### A prescribed maximum atomic spin moment for MnFe2Co2 (Fmmm) and the biaxial strain in the (001) plane required to reach it

For MnFe2Co2 (Fmmm), the biaxial strain in the (001) plane is sought at which the maximum atomic spin moment amounts to 2.260 μB, with a tolerance of 0.005 μB. Calculations with PBE in VASP serve to find it. The settings open to calculation are restricted to -3, -2, -1 and 0 %.

The first run, at 0 %, gives 2.325 μB.

The first run was made at the outermost setting available, and the value it gave lies above the target. Only settings on one side therefore remain, and the next run is made at −1 %, which gives 2.295 μB.

A straight line drawn through the last two points meets the target at about −2.2 %. The next run is carried out at the nearest available setting, −2 %, with the result 2.262 μB.

The deviation from the target of 2.260 μB is within the tolerance, so the search stops here, after three runs in all.